**Share of Se replaced by Te needed to reach a target mean nearest-neighbour distance in Zn2Cd2SeS3 (P3m1)**

We look for the share of Se replaced by Te at which the mean nearest-neighbour distance of Zn2Cd2SeS3 (P3m1) equals 2.4394 Å, allowing a tolerance of 0.0010 Å. The answer comes from calculations with MACE-MPA-0 in MACE. The runs were limited to 0, 33.3, 66.7 and 100 %, and any answer has to be chosen from among these settings.

The search starts at 0 %, and the value there is 2.4297 Å. Run one used an extreme setting and fell short of the target. With only one direction left to try, 33.3 % came next and gave 2.4391 Å. This is close enough to 2.4394 Å to stop, after two runs in total.